This search looks for the pressure that brings the lattice parameter a of Mg2IBr3 (P3m1) to 3.89 Å, within 0.01 Å, using vdW-DF-cx in SIESTA. We can run at 0, 1, 2 and 3 GPa, nothing in between.

The first run, at 0 GPa, gives 3.96 Å. Next run: 2 GPa, chosen because the value is too high and pressure usually shortens the lattice parameters. It gives 3.89 Å. With 3.89 Å at 2 GPa, the search ends after two runs.